Target: a density of 10.577 g/cm³ for TaVNi6 (Pmm2), within 0.030 g/cm³. I vary the biaxial strain in the (010) plane and calculate with SOGGA, using VASP. I can only run the calculation at 0, +1.2, +2.4 and +3.6 %.

I start at 0 %. It gives 10.753 g/cm³.

So far the result is too high. I know that stretching a crystal usually lowers its density. That points to +1.2 %, and there I got 10.590 g/cm³. That meets the target of 10.577 g/cm³, and I end the search.